Among 10 crystals of three elements, one with a band gap of 0.7 eV within 0.1 eV is sought. WC calculations in GPAW, one candidate at a time. Geometries come from a relaxation with r2SCAN.

Already known mean atomic mass per candidate:

```
candidate  structure  mean atomic mass (u)
KClO3           Pnma                    25
TiCo4Mo         R-3m                    63
Tl2SnBr6       Fm-3m                   112
In2PN          P-3m1                    69
Mg2SeS           R3m                    40
HfSi2N4       P2_1/m                    42
Zn5HgTe6          Cm                   108
LuY2Cd3        P-3m1                   115
Zr2HfN3        P-3m1                    67
Ga5AsP4           Cm                    55
```

In earlier results for crystals of three elements, mean atomic masses and band gaps mostly move in opposite directions: a higher mean atomic mass usually means a smaller band gap. This guides the choice. KClO3 first. Its band gap comes out as 5.6 eV. The value is above the target, so the next candidate has a higher mean atomic mass. This is LuY2Cd3 (115 u), which gives 0.0 eV. A straight line through the last two results puts the target at a mean atomic mass of about 104 u. Nearest among those left is Zn5HgTe6 (108 u), giving 0.7 eV. Close enough to 0.7 eV, so this is the crystal sought.